Matching a wanted mean nearest-neighbour distance for SiGe (Pmma) by adjusting the biaxial strain in the (001) plane

For SiGe (Pmma), which biaxial strain in the (001) plane brings the mean nearest-neighbour distance to 2.4090 Å, within 0.0008 Å? Each trial is a PBE calculation in VASP. The available settings are -1.5, -1, -0.5 and 0 %. There are no runs at any other setting.

First run, at −1 %: 2.3991 Å. We know that stretching a crystal usually moves its atoms apart. With the current value too low, that points to 0 %, and the run there gives 2.4095 Å. This lies within the tolerance of the target, and the search is done. If we interpolate between runs, the value 2.4090 Å falls at about −0.048 %.